For GeSnSe2S2 (single layer), we need the strain along a shortest lattice vector under uniaxial stress at which its band gap comes to 0.56 eV within 0.01 eV. We find it with r2SCAN runs in GPAW 26.7.0. The available settings are -2, -1, 0, +1 and +2 %, and runs are limited to these.

We start at 0 % and obtain 0.53 eV. This lies below the target. A second run at +2 % sets the direction and gives 0.58 eV. The linear estimate from the last two runs is about +1.2 %. At +1 %, the nearest setting available, the result is 0.55 eV. Target reached: +1 % gives 0.55 eV, using three runs in total.